I looked for the pressure at which Zn2TeSe (P-4m2) has a lattice parameter c of 5.6363 Å, within 0.0080 Å. The runs used LDA in CP2K. We can only run it at 0, 2, 4 and 6 GPa.

The first run, at 0 GPa, gave 5.7908 Å.

The value so far is too high. We know that pressure usually shortens the lattice parameters. So I tried 4 GPa next. It gives 5.6785 Å.

A straight line through the last two runs reaches the target at about 5.5 GPa. The nearest available setting is 6 GPa. It gave 5.6333 Å.

This lies within the tolerance of the target. The search took three runs.

All runs are in the table below, first to last.

```
pressure (GPa)   c (Å)
0               5.7908
4               5.6785
6               5.6333
```